We sought the biaxial strain in the (001) plane at which the mean nearest-neighbour distance of ThO2 (fluorite) reaches 2.406 Å, within 0.002 Å. The mean nearest-neighbour distance was calculated with PBEsol+D3(BJ)-ATM in the unnamed code. Only -2, -1, 0, +1 and +2 % are available as settings for the runs.

A first calculation at 0 % yields 2.396 Å.

It is known that stretching a crystal usually moves its atoms apart. The result so far was too low, so the next setting was +1 %. This gave 2.407 Å.

This lies within the tolerance, which ends the search after two runs.

An interpolation between the runs places exactly 2.406 Å at about +0.91 %.